This entry records a search among 9 crystals that contain oxygen for one with a density of 7.96 g/cm³, to within 0.09 g/cm³. Candidates are calculated one after another using PBEsol in VASP 6.6.1.

The following table gives the known mean atomic mass of each candidate.

| candidate | mean atomic mass (u) |
|---|---|
| LuSbO3 (R-3) | 68.95 |
| MgGe3O4 (P2_1/m) | 38.27 |
| Hf3Ti3N4O6 (Cm) | 51.94 |
| Mg2ZnO3 (C2/m) | 27.00 |
| LiSmO2 (P6_3/mmc) | 47.32 |
| ZnCd2CuO4 (P3m1) | 52.22 |
| Ca2ScTaO6 (P4/mmm) | 40.21 |
| CuSnO2 (I4mm) | 53.56 |
| WSiO4 (I-4m2) | 45.99 |

The choice is guided by a trend seen in earlier results for crystals that contain oxygen: where the mean atomic mass is higher, the density is mostly higher as well.

The search began with ZnCd2CuO4. Its density came out as 6.32 g/cm³.

The value lies below the target. The next calculation was for LuSbO3, which has a higher mean atomic mass (68.95 u), and the result was 7.92 g/cm³.

The result matches the target of 7.96 g/cm³, so this is the crystal that was looked for. The search took two runs.